The task is to find a crystal with a Debye temperature of 287 K among 15 crystals of two elements. A result within 20 K counts. We run PET-MAD-S 1.6 in UPET, one candidate at a time.

From earlier calculations, we have the following values of mean nearest-neighbour distance.

| candidate | mean nearest-neighbour distance (Å) |
|---|---|
| In4Cu (Ccce) | 2.711 |
| Zr3C2 (P-3m1) | 2.294 |
| Ge5Pb (I-4m2) | 2.533 |
| Th3Y (Cu3Au type) | 3.556 |
| NbIr3 (Cu3Au type) | 2.758 |
| NbMo5 (P4/mmm) | 2.740 |
| OsO3 (ReO3 type) | 1.866 |
| NaPd2 (P6_3/mmc) | 2.796 |
| Hf6Ta (I4/mmm) | 3.063 |
| PtPb4 (Ccce) | 2.912 |
| ScN (P6_3/mmc) | 2.139 |
| ZrAg (P4/nmm) | 2.909 |
| V5Si (Cmmm) | 2.547 |
| TaAs (I4_1md) | 2.614 |
| TaNb3 (Fm-3m) | 2.871 |

Here a rule from crystals of two elements helps. As the mean nearest-neighbour distance goes up, the Debye temperature mostly goes down in these crystals. We choose accordingly.

The first candidate is OsO3. Its Debye temperature comes out at 581 K. Since the value exceeds the target, the next candidate should have a larger mean nearest-neighbour distance. This is TaAs, at 2.614 Å, which yields 350 K. A linear estimate gives a mean nearest-neighbour distance of about 2.818 Å. We choose NaPd2, whose mean nearest-neighbour distance of 2.796 Å is the closest remaining. The calculation gives 281 K. We have found the crystal we were looking for. The search is over.